Matching a target electronic permittivity within crystals of two elements

To find a crystal among 11 crystals of two elements with an electronic permittivity of 2.8 to within 0.1, sequential PBEsol calculations were carried out in Quantum ESPRESSO. The crystal structures had been relaxed with PBE before these calculations.

Earlier calculations had provided the minimum direct gap for every candidate, as summarised in the following table.

| candidate | structure | minimum direct gap (eV) |
|---|---|---|
| MgO | rock salt | 4.4 |
| TiO2 | I4_1/amd | 2.4 |
| BN | wurtzite | 8.1 |
| HfO2 | Pca2_1 | 4.6 |
| TiO2 | Fd-3m | 3.2 |
| Li2S | antifluorite | 4.0 |
| AlN | P6_3/mmc | 3.2 |
| LiCl | wurtzite | 5.7 |
| SiO2 | Fd-3m | 5.5 |
| CaCl2 | Pnnm | 5.2 |
| BeF2 | fluorite | 7.2 |

Previous results on crystals of two elements showed the minimum direct gap and the electronic permittivity mostly moving in opposite directions, those with a larger minimum direct gap having a lower electronic permittivity. This guided the search.

The calculation for TiO2 (Fd-3m), the first candidate, yielded 3.2.

The result exceeded the target, so a candidate with a larger minimum direct gap was calculated next. For Li2S, with 4.0 eV, the result was 3.9.

The result for Li2S moved away from the target, contrary to the rule of thumb, so the minimum direct gap did not determine the outcome alone. The search continued. To lower the result, we selected SiO2, whose minimum direct gap of 5.5 eV was larger, and obtained 2.1.

A straight line through the last two results placed the target at a minimum direct gap of about 4.9 eV. Of the remaining candidates, CaCl2 came closest, with 5.2 eV, and gave 2.8.

This crystal was therefore identified as the one sought, and the search ended after four runs.